## Finding the share of Ge replaced by Pb at which HfFeGe (P-62m) reaches a set mean nearest-neighbour distance

The task is to find the share of Ge replaced by Pb at which HfFeGe (P-62m) has a mean nearest-neighbour distance of 2.510 Å, within 0.008 Å. The runs use PBEsol in VASP 6.6.1. At settings other than 0, 33.3, 66.7 and 100 %, no runs are possible.

Starting at 66.7 %, the result is 2.572 Å. Too high so far. A second run at 33.3 %, needed to see the direction, gives 2.535 Å.

A straight line through the last two runs reaches the target at about 11 %. The nearest available setting is 0 %, which gives 2.512 Å. This is within the tolerance, so the search ends here.